The task is to find the biaxial strain in the (10-10) plane that brings the mean nearest-neighbour distance of Mg2SiO4 (P-3m1) to 1.7561 Å, within 0.0020 Å. Each run is a calculation with PET-OMat-S+D3(BJ) in UPET. Calculations are available only at the following settings: -3, -1.5, 0, +1.5 and +3 %.

The first run, at 0 %, gives 1.7759 Å. The current value is too high. We recall that stretching a crystal usually moves its atoms apart. This points to −1.5 % as the next setting, and the calculation gives 1.7651 Å. Drawing a straight line through the last two points, we expect the target near −2.7 %. The run at −3 %, the nearest setting, gives 1.7549 Å. This is within the tolerance. No further run is needed.

The table gives every run from the steps above. Rows follow the order of calculation.

```
strain (%)  mean nearest-neighbour distance (Å)
0                                        1.7759
−1.5                                     1.7651
−3                                       1.7549
```